### Crystals of three elements: looking for a given mean nearest-neighbour distance

The task is to find which of 13 crystals of three elements has a mean nearest-neighbour distance of 2.770 Å, within 0.030 Å. We calculate the mean nearest-neighbour distance for one candidate at a time with MACE-MPA-0 in MACE. Before starting, here is the mean atomic mass of every candidate, taken as known.

\begin{tabular}{lrr}
\hline
candidate & structure & mean atomic mass (u) \\
\hline
TaV3C4 & Pm-3m & 47.7 \\
DyNiSb & half-Heusler & 114.3 \\
LiCdCl3 & cubic perovskite & 45.1 \\
MgZnO2 & R3m & 30.4 \\
NbSO & Cmmm & 47.0 \\
HfTa2N3 & P-3m1 & 97.1 \\
PtRhW6 & P4/mmm & 175.1 \\
Al5InN6 & P31m & 27.8 \\
Ta2CoMo & Heusler & 129.2 \\
MgSnO3 & I4/mcm & 38.2 \\
Na2Hf3Cl8 & R3m & 66.5 \\
HfTaN2 & P4/mmm & 96.9 \\
Pt2SiGe & P4mm & 122.7 \\
\hline
\end{tabular}

Within crystals of three elements, earlier results link the two properties. Crystals with a higher mean atomic mass mostly have a larger mean nearest-neighbour distance, and we pick the next candidate with this in mind.

1. The search begins with HfTaN2. Its mean nearest-neighbour distance is 2.241 Å.
2. Since the result is too low, the next candidate should have a higher mean atomic mass. We take PtRhW6 (175.1 u) and get 2.789 Å.

With this result, the crystal we were after has been found.